The density of states near the Fermi level of Co (hcp) should come to 1.004 states/eV per atom, within 0.020 states/eV per atom. Calculations in VASP with PW91 show at which thickness of a film with (0001) faces this happens. A prior relaxation with PBE supplies the structures used here. Runs are possible only at 6, 10.1, 14.1 and 18.1 Å.

Starting at 18.1 Å, the calculation returns 0.923 states/eV per atom.

The first run uses the setting at one end of the range and gives a value that is too low. Only settings on one side remain, so 10.1 Å comes next. It gives 1.001 states/eV per atom. With this result inside the tolerance, the search ends. It takes two runs in all.